Searching crystals of space group Pmm2 that contain silicon for a target density

LDA calculations in GPAW 26.7.0 are run on 11 crystals of space group Pmm2 that contain silicon, one at a time, until one shows a density of 4.674 g/cm³ within 0.300 g/cm³. The mean atomic mass of each candidate is known in advance and given below.

```
candidate   mean atomic mass (u)
SiGe                        50.4
Si7Sn                       39.4
SiSnPbC                     91.5
Si7Ge                       33.7
TiTaW2Si4                   88.6
ZrNbSiGe                    71.2
SiGeSn2                     84.5
ZrVSiGe                     60.7
HfTiW2Si4                   88.3
ZrTiTa2Si4                  76.7
ZrTaSiGe                    93.2
```

In earlier results on crystals of space group Pmm2 that contain silicon, the density was mostly higher for those with a higher mean atomic mass. This trend guides the choice. ZrTiTa2Si4 is calculated first and gives 8.281 g/cm³. The value is too high. Moving to a lower mean atomic mass, we take SiGe, whose mean atomic mass is 50.4 u, and obtain 3.993 g/cm³. The last two results, joined by a straight line, point to a mean atomic mass of roughly 54.6 u. Among those left, ZrVSiGe is closest at 60.7 u, and its result is 6.468 g/cm³. The search ends without a match. Based on the results so far and the rule guiding the search, the wanted crystal should have a mean atomic mass between 50.4 u and 60.7 u, but none of the untried candidates falls in that range. The closest result was that of SiGe, at 3.993 g/cm³.